The task is to find the biaxial strain in its plane at which WTeSe (single layer) has a mean nearest-neighbour distance of 2.63 Å, to within 0.01 Å. The calculations use Stillinger-Weber in LAMMPS 22 Jul 2025. Calculations are available only at the following settings: 0, +1.2, +2.4 and +4.8 %.

We begin at 0 %, where the calculation gives 2.60 Å.

Because stretching a crystal usually moves its atoms apart, a result that is too low tells us which side to search on. The next run uses +2.4 % and gives 2.63 Å.

Since this lies within the tolerance, the search is finished.